Calculations with r2SCAN+rVV10 in the unnamed code show at which share of Ge replaced by Pb the maximum gap near the Fermi level of GeO2 (rutile) comes to 2.157 eV, within 0.070 eV. Only the settings 0, 6.25, 12.5 and 25 % are available for runs.

At 25 %, the first run yields 1.236 eV. The search started from an extreme setting. That run gave a value that was too low. All remaining settings therefore lie on one side. The next choice was 12.5 %, which gave 1.757 eV. The last two runs define a straight line. It meets the target near 2.9 %. The nearest setting we can use is 0 %, which gives 2.541 eV. Drawing a straight line through the last two results gives about 6.1 %. The run at 6.25 %, the nearest setting, yields 2.114 eV. This matches the target within the tolerance, so the search ends after four runs.

The following table gives every run, in the order of calculation.

| share replaced (%) | max. gap near the Fermi level (eV) |
|---|---|
| 25 | 1.236 |
| 12.5 | 1.757 |
| 0 | 2.541 |
| 6.25 | 2.114 |